The question was which of 12 crystals that contain tin had a volume per atom of 22.77 Å³, within 0.40 Å³. The volume per atom was calculated for one candidate at a time with rev-vdW-DF2 in VASP 6.6.1. The search made use of the mean atomic mass, known for every candidate, as listed in the following table.

```
candidate    structure  mean atomic mass (u)
SnPb3S4             Pm                108.57
Sn4Se7S           P3m1                 88.31
MgSnN2            P3m1                 42.76
Mo3Ge2Sn3C4       P3m1                 69.77
ZnSn3O4           P4mm                 60.69
ZrPt2SnS8           P2                 71.38
Sn8TeSe7            Cm                101.88
ZnSnO2            Pmma                 54.02
Sn5Se7S3          P3m1                 82.84
Sn3PbO4             Cm                 78.42
WSnSe4           P-6m2                103.07
HfSnS4           P-3m1                 70.91
```

Among crystals that contain tin, earlier results had shown that a higher mean atomic mass was mostly accompanied by a larger volume per atom. I used this to choose the next candidate.

1. The first candidate was Mo3Ge2Sn3C4, whose volume per atom came out as 16.68 Å³.
2. The value fell short of the target, and Sn8TeSe7, whose mean atomic mass of 101.88 u was higher, was calculated next. It gave 27.98 Å³.
3. The last two results, joined by a straight line, pointed to a mean atomic mass of about 87.08 u. The nearest remaining candidate, Sn4Se7S with 88.31 u, gave 25.85 Å³.
4. From the last two results, a straight line suggested a mean atomic mass of about 68.69 u. Among those left, HfSnS4 was nearest at 70.91 u, and its result was 22.50 Å³.

With this result the crystal being looked for had been found, after four runs.